Here the question is which of 13 crystals with the rock-salt structure reaches a lattice parameter a of 5.42 Å, within 0.10 Å. The candidates are calculated with r2SCAN+rVV10 in VASP, one at a time. Each candidate's mean atomic mass is known in advance. The values are as follows.

```
candidate  mean atomic mass (u)
InP                       72.90
BaTe                     132.47
NaH                       12.00
AlN                       20.49
BaO                       76.66
EuS                       92.01
FeO                       35.92
CdSe                      95.69
LiH                        3.97
NdN                       79.12
MgO                       20.15
InPd                     110.62
BaCu                     100.44
```

Since earlier results for crystals with the rock-salt structure show that a higher mean atomic mass mostly goes with a larger lattice parameter a, we can use the mean atomic mass to guide the choice. We begin with BaCu. Its lattice parameter a comes out as 6.57 Å. This is too high, so a crystal with a lower mean atomic mass comes next: FeO, with 35.92 u. It gives 4.25 Å. Joining the last two results with a straight line points to a mean atomic mass near 68.46 u. The closest remaining candidate is InP, at 72.90 u, which yields 5.47 Å. That is close enough to 5.42 Å, and the search ends with this crystal.